For InPd2Sb (Pmma), we seek the biaxial strain in the (010) plane at which the mean nearest-neighbour distance comes to 2.7476 Å within 0.0020 Å, using PBE calculations in VASP 6.6.1. Calculations are available only at -2, -1, 0, +1 and +2 %, so the answer must be chosen from these settings.

The search begins at 0 % with a value of 2.7582 Å. The value so far is too high. Since stretching a crystal usually moves its atoms apart, the next run uses -1 %, which gives 2.7514 Å. A linear estimate from the last two results puts the target at about -1.6 %, so the run is made at -2 %, the closest setting available, and gives 2.7424 Å. No available setting meets the target. The results for -2 % and -1 %, which are neighbouring settings, bracket 2.7476 Å, but neither lies within the tolerance. The closer is -1 %, with 2.7514 Å, and a straight line between the two results reaches 2.7476 Å at about -1.4 %.